The task: find the biaxial strain in the (001) plane at which CaHfNi2C2 (P-4m2) has a density of states near the Fermi level of 0.40 states/eV per atom, give or take 0.01 states/eV per atom. Calculations with r2SCAN, run in the unnamed plane-wave code, will answer it. For the geometry, the structures were taken as relaxed earlier with LDA. In this tutorial, the only settings we can run are -3, -2, -1 and 0 %.

As a first run, we take −2 %. This gives 0.37 states/eV per atom.

That is too low. With only one run, we do not yet know which way to go, so a second run is made at 0 %. It gives 0.43 states/eV per atom.

Next, we draw a straight line through the last two points. It meets the target near −1.0 %, so we run at −1 %, the closest setting, and get 0.40 states/eV per atom.

That is within the tolerance of the target, so the search is finished.